At which biaxial strain in the (100) plane does the density of GaIn5Bi6 (P-4m2) come to 9.15 g/cm³? We accept results within 0.01 g/cm³. The calculations use PBEsol in GPAW 26.7.0. Only the following settings are possible for the runs: -1.5, -0.75, 0, +0.75 and +1.5 %.

At −0.75 %, the first run gives 9.29 g/cm³.

It is known that stretching a crystal usually lowers its density. The current value is too high, so the next setting was +0.75 %. This run gave 9.15 g/cm³. This is within the tolerance of the target, so the search ends.